# Matching a target Young's modulus within a set of crystals of space group I4/mmm

The aim of this numerical experiment is to find, among 13 crystals of space group I4/mmm, one whose Young's modulus is 344.2 GPa within 10.0 GPa. The Young's modulus is calculated with MACE-MPA-0 in MACE 0.3.16, one candidate at a time.

The following table lists the volume per atom of each candidate, as known from earlier calculations.

| candidate | volume per atom (Å³) |
|---|---|
| Ba3Ru2O7 | 14.90 |
| ZnCd4O5 | 12.99 |
| Ba4BiSb2AsO12 | 15.46 |
| Y2Al5In | 20.35 |
| Co2Ir | 12.32 |
| Zr3RuN4 | 11.58 |
| Co3Pd2 | 12.93 |
| Ba2La2CuO6 | 17.32 |
| Hf3CN2 | 11.82 |
| ZrTa7C8 | 11.37 |
| ThCo2Si2 | 15.61 |
| NiRh2 | 13.27 |
| HoOs2Sn2 | 21.62 |

The choice of candidate follows a trend seen in earlier results for crystals of space group I4/mmm: where the volume per atom is larger, the Young's modulus is mostly lower.

The first candidate is ZrTa7C8, for which the Young's modulus comes out as 548.8 GPa. Because the last result is too high, we move to ThCo2Si2, whose volume per atom of 15.61 Å³ is larger. The calculation yields 206.2 GPa. The straight line through the last two results hits the target near 13.90 Å³ in volume per atom. Of the crystals left, NiRh2 is nearest, with 13.27 Å³. It comes out at 290.2 GPa. By a straight line through the last two results, the target lies near a volume per atom of 11.77 Å³. Hf3CN2 comes closest among the rest (11.82 Å³) and gives 432.3 GPa. From the last two results on a straight line, the target lies at about 12.72 Å³ in volume per atom. The run on Co3Pd2 (12.93 Å³) gives 218.2 GPa. By a straight line through the last two results, the target lies near a volume per atom of 12.28 Å³. Co2Ir comes closest among the rest (12.32 Å³) and gives 348.6 GPa. The crystal therefore matches the target within the tolerance and is the one the search was looking for.